The question is which of 8 crystals of space group Pm has a formation energy of -0.675 eV/atom, within 0.030 eV/atom. It is answered by calculating the formation energy of the candidates one by one, with PBE+D3(BJ) in VASP.

From earlier calculations, the volume per atom is already available for every candidate. These values are shown below.

```
candidate    volume per atom (Å³)
ReW2MoSe8                   20.25
In4TeSe2S                   30.29
TaMoSe2S2                   18.98
Pt2TeSe2S                   20.43
Mo4Te2Se3S3                 19.79
HfMoS4                      18.74
Re3MoSe4S4                  18.38
ZrHfTaNbS8                  19.80
```

Among crystals of space group Pm, a larger volume per atom has mostly been found together with a higher formation energy in earlier results. The search is guided by this rule.

A value of -0.895 eV/atom is obtained for TaMoSe2S2, the first candidate. A larger volume per atom should bring the value up, so Pt2TeSe2S is chosen, with 20.43 Å³. Its result is -0.379 eV/atom. A linear estimate from the last two results gives a volume per atom of about 19.60 Å³ for the target. Among those left, Mo4Te2Se3S3 is nearest with 19.79 Å³. It gives -0.679 eV/atom. The target, -0.675 eV/atom, is met within the tolerance, so the search ends with this crystal after three runs.